**A wanted in-plane stress for SiSn3C4 (P-43m) by adjusting the biaxial strain in the (001) plane**

At which biaxial strain in the (001) plane does the in-plane stress of SiSn3C4 (P-43m) reach −1.3 GPa, within 0.3 GPa? Runs with SevenNet-l3i5 in SevenNet 0.13.0 answer this. The choice is limited to -1.6, -0.8, +0.8 and +1.6 %, since calculations are possible at these settings and at no others.

The search begins at +1.6 %, with a result of 2.9 GPa. It is known that more stretching needs more tensile stress. Because the current value is too high, the next run used +0.8 % and obtained 1.5 GPa. The last two runs, joined by a straight line, point to about −0.80 %. At −0.8 %, the nearest available setting, the result is −1.5 GPa. Since the result is within the tolerance, the search ends.